This page records a search among 8 crystals that contain carbon for a longitudinal speed of sound of 8.71 km/s, with a tolerance of 0.20 km/s. Each candidate is calculated in turn with PBE in VASP.

The volume per atom of each candidate is already known from earlier calculations and is listed below.

\begin{tabular}{lrr}
\hline
candidate & structure & volume per atom (Å³) \\
\hline
SiPbC2 & I-42d & 14.01 \\
Ti3TaC4 & Pm-3m & 10.47 \\
Si4SnC5 & P3m1 & 11.60 \\
VC & rock salt & 8.98 \\
Ge3C & P-4m2 & 17.51 \\
Mg2Se3C2O3 & C2 & 20.57 \\
Si5SnC6 & P3m1 & 11.42 \\
Hf5NbC6 & C2/m & 12.30 \\
\hline
\end{tabular}

Earlier results for crystals that contain carbon show that those with a larger volume per atom mostly have a lower longitudinal speed of sound, which guides the choice.

A first calculation, for SiPbC2, yields a longitudinal speed of sound of 6.11 km/s. This is below the target, so we move to a crystal with a smaller volume per atom, namely Ti3TaC4 (10.47 Å³), which gives 8.46 km/s. The last two results, taken on a straight line, reach the target at a volume per atom of approximately 10.09 Å³. The candidate closest to this value is VC (8.98 Å³), for which the result is 10.06 km/s. The search has ended without a match. Going by the results so far and the rule that guided the search, the crystal we are after should have a volume per atom between 8.98 Å³ and 10.47 Å³, but none of the untried candidates falls in that range. The nearest result was for Ti3TaC4, at 8.46 km/s.